This page records a search for the share of Te replaced by S that brings the lattice parameter a of KLiTe (P4/nmm) to 4.247 Å (tolerance 0.030 Å), using PET-OMAD-S as implemented in UPET. Calculations are available only at 0, 25, 50, 75 and 100 %.

The search begins at 50 %, where the result is 4.567 Å.

The result lies too high, and one run alone does not indicate the direction of change. A second calculation at 100 % yields 4.267 Å.

The tolerance is satisfied with this run, which concludes the search after two runs.